**GeSe (rock salt): finding the pressure that gives the wanted lattice parameter a**

Our target is a lattice parameter a of 5.5881 Å for GeSe (rock salt), within 0.0030 Å. We vary the pressure and calculate each setting with r2SCAN in VASP. We restrict the search to 0, 0.5, 1 and 2 GPa, since the setup allows runs at these settings only.

At 0 GPa, the first calculation yields 5.6162 Å. The result so far is too high. Since pressure usually shortens the lattice parameters, the search moves to 1 GPa, which gives 5.5874 Å. This lies within the tolerance, and the search closes after two runs.